**The strain along [11-20] under uniaxial stress at which LaRh3 (R-3m) attains a chosen volume per atom**

The aim here is to find the strain along [11-20] under uniaxial stress at which LaRh3 (R-3m) has a volume per atom of 17.576 Å³ to within 0.009 Å³. We address this with PBEsol in VASP. Runs are available at -2, -1, 0, +1 and +2 % and at no other settings.

Beginning at +2 %, we find 17.692 Å³.
The value so far is too high. Since stretching a crystal usually gives it more volume, the next run moved to 0 %, which gave 17.605 Å³.
A straight line through the last two runs reaches the target at about -0.7 %. The nearest available setting is -1 %, which gives 17.573 Å³.
This meets the target of 17.576 Å³ within the tolerance, which concludes the search.